### Finding a crystal with a given bulk modulus among crystals that contain magnesium

Among 11 crystals that contain magnesium, we look for one whose bulk modulus equals 51.80 GPa to within 2.00 GPa. The bulk modulus is calculated with PET-OMAD-S in UPET, one candidate after another. Each candidate's mean nearest-neighbour distance is already available from earlier calculations, and the table below sets these values out.

```
candidate     structure  mean nearest-neighbour distance (Å)
Mg8SiSn3          Pm-3m                               2.8241
MgZn3HgS5           R3m                               2.3513
Mg4SiGe2SnN8         P1                               1.8921
Mg2Sb            I4/mmm                               2.9276
MgPd             P4/mmm                               2.7287
MgHg3Te2S2         P3m1                               2.6074
Mg4SiGe          P4/mmm                               2.7423
MgWH2O5             P-1                               1.5442
MgCdS2             P3m1                               2.4679
Mg3Cu2Ag3          C222                               2.7434
Mg6SiGeSn          Imm2                               2.7681
```

Our choice is guided by earlier results for crystals that contain magnesium, in which a larger mean nearest-neighbour distance mostly went along with a lower bulk modulus.

Our first choice is MgPd, for which we obtain 98.69 GPa. As the last result is too high, we pick Mg2Sb, whose mean nearest-neighbour distance of 2.9276 Å is larger, and find 45.69 GPa. A straight line through the last two results puts the target at a mean nearest-neighbour distance of about 2.9047 Å. Of the crystals left, Mg8SiSn3 comes nearest, with 2.8241 Å, and it gives 40.77 GPa. The result for Mg8SiSn3 moved away from the target, against the rule of thumb, so the mean nearest-neighbour distance is evidently not all that counts. We nevertheless continue the search. Since the value is too low, the search turns to a smaller mean nearest-neighbour distance, choosing Mg4SiGe (2.7423 Å). It gives 50.80 GPa. This crystal thus meets the target of 51.80 GPa within the tolerance, and the search is complete after four runs.